### Identifying a crystal with the target mean nearest-neighbour distance among crystals of space group I4_1/amd

To find a mean nearest-neighbour distance of 2.53 Å within 0.03 Å among 11 crystals of space group I4_1/amd, candidates are calculated one at a time with LDA in SIESTA. The known mean atomic mass of the candidates is as follows:

| candidate | mean atomic mass (u) |
|---|---|
| NiO2 | 30 |
| Si2Ge | 43 |
| HfSiO4 | 45 |
| ZrHfO4 | 56 |
| LiInO2 | 38 |
| SiSn2 | 89 |
| SiO2 | 20 |
| ZrS2 | 52 |
| CaCu2O2 | 40 |
| HfNbO4 | 56 |
| Ge2Sn | 88 |

Since earlier results for crystals of space group I4_1/amd show that a higher mean atomic mass mostly goes with a larger mean nearest-neighbour distance, the choice follows this trend. NiO2 comes first and gives 1.82 Å. A higher mean atomic mass should raise the result, so Ge2Sn (88 u) is calculated next, giving 2.54 Å. The search therefore ends here, with this crystal as the one sought.